Among 12 crystals that contain oxygen, I searched for one whose band gap is 0.6 eV to within 0.1 eV. Each candidate was calculated separately with PBEsol in VASP. The table below gives the formation energy of each candidate, taken from earlier calculations.

```
candidate  structure  formation energy (eV/atom)
Ti2CO           R-3m                     −1.8963
Na2TaNbO6      Fm-3m                     −2.6478
HfGe3O8         Amm2                     −2.0437
Ti2MnPbO6         R3                     −2.3733
LiLaTe2O8        I-4                     −1.6875
Nb2B2S7O          Cm                     −0.7981
MgHgO2          P3m1                     −1.4241
InBiO3          Pnma                     −1.4618
LiZr2BiO6       C2/m                     −2.5671
Sn2PbO4     P4_2/mbc                     −1.1669
Ag2GeO3       Cmc2_1                     −0.8624
AlInCu2O4       P2/m                     −1.6117
```

To choose among the candidates, I rely on earlier results for crystals that contain oxygen, which show that those with a higher formation energy mostly have a smaller band gap.

Starting candidate: Na2TaNbO6, result 1.9 eV. The result is above the target. Next came Ti2CO, with a higher formation energy of −1.8963 eV/atom, which gave 0.0 eV. The two latest results, joined by a straight line, point to a formation energy of roughly −2.1336 eV/atom. I chose HfGe3O8, whose formation energy of −2.0437 eV/atom is closest, and got 1.7 eV. The search closes without a match. Judging by the guiding rule and what I have computed so far, the formation energy of the wanted crystal should be between −2.0437 eV/atom and −1.8963 eV/atom. Among the candidates I have not yet tried, none lies in this window. The nearest value I obtained was Ti2CO's, at 0.0 eV.